**Finding a crystal with a target maximum zone-centre phonon frequency without LO shift among crystals of space group R-3m**

Which of 9 crystals of space group R-3m reaches a maximum zone-centre phonon frequency without LO shift of 652.2 cm⁻¹ within 20.0 cm⁻¹? I address this with PBE calculations in VASP, one candidate after another.

The volume per atom of each candidate is known from earlier calculations and is listed in the table below.

| candidate | volume per atom (Å³) |
|---|---|
| KSbS2 | 26.6 |
| ScAl2InN4 | 10.4 |
| CuRhO2 | 12.1 |
| Ag2BrCl | 23.4 |
| TaVO4 | 10.0 |
| LuYSe2F2 | 20.9 |
| LiInO2 | 11.3 |
| Hf3PtS8 | 22.3 |
| InHg | 27.3 |

In earlier results for crystals of space group R-3m, candidates with a larger volume per atom mostly showed a lower maximum zone-centre phonon frequency without LO shift. I choose the next candidate accordingly.

A first calculation for Hf3PtS8 yields 329.4 cm⁻¹. The value lies below the target, so I select CuRhO2, with a smaller volume per atom of 12.1 Å³. I find 654.6 cm⁻¹. This crystal is the one sought, as its value is close enough to 652.2 cm⁻¹ to meet the tolerance.